Screening crystals of space group P4_2/mnm that contain oxygen by formation energy

The task is to find which of 13 crystals of space group P4_2/mnm that contain oxygen has a formation energy of −0.8159 eV/atom, give or take 0.0700 eV/atom. Each candidate is calculated in turn with MACE-MPA-0, using MACE. Previous calculations have established the volume per atom of every candidate. These values are collected in the following table.

| candidate | volume per atom (Å³) |
|---|---|
| MgNb2O6 | 11.91 |
| BeO | 7.23 |
| ZnO | 13.04 |
| Be3B2O6 | 7.03 |
| MgBi2O6 | 13.37 |
| TcO2 | 10.77 |
| HgBi2O6 | 14.99 |
| MgO | 12.70 |
| SbO2 | 13.90 |
| K2Zn6O7 | 13.79 |
| CdBi2O6 | 14.68 |
| ZrO2 | 13.33 |
| MgAs2O6 | 9.91 |

The choice of candidates is guided by what earlier results show for crystals of space group P4_2/mnm that contain oxygen: a larger volume per atom usually comes with a higher formation energy.

The first candidate is CdBi2O6, whose formation energy comes out at −1.0332 eV/atom.

The result is below the target. Turning to a crystal with a larger volume per atom, we pick HgBi2O6 (14.99 Å³) and get −0.8207 eV/atom.

With this, the target of −0.8159 eV/atom is met within the tolerance, and the search among the crystals is over.